We search for the biaxial strain in the (010) plane that brings the volume per atom of Si3SnO8 (Immm) to 9.00 Å³, within 0.04 Å³, using r2SCAN+D3(BJ)-ATM calculations in the unnamed plane-wave code. Calculations are available only at -3, -1.5, 0, +1.5 and +3 %.

Starting at 0 %, the result is 8.81 Å³. Because stretching a crystal usually gives it more volume, a value that is too low points to the next setting, +3 %. It gives 9.23 Å³. A straight line through the two latest results meets the target near +1.4 %, so +1.5 % is run next. It gives 9.02 Å³. This lies within the tolerance, and the search is complete.